Goal: find the biaxial strain in the (100) plane that gives ZrHf3O8 (P-4m2) an effective electron mass of 0.88 mₑ, to within 0.01 mₑ. Method: AM05 in SIESTA. The atomic positions and cells were first relaxed with PBEsol. The setting is limited to a fixed set. It can take -1.6, -0.8, 0, +0.8 and +1.6 %, and nothing in between.

Starting at +1.6 % gives 0.98 mₑ. The first run used the setting at one end of the range, and its value came out too high. Only settings on one side remain, so +0.8 % is next. It gives 0.96 mₑ. The linear estimate from the last two runs is about -2.40 %. We take -1.6 %, the closest available setting. The result is 0.86 mₑ. From the last two runs, a linear estimate gives about -1.12 %. The closest setting we can use is -0.8 %. This gives 0.88 mₑ. The tolerance is met, and no further run is needed.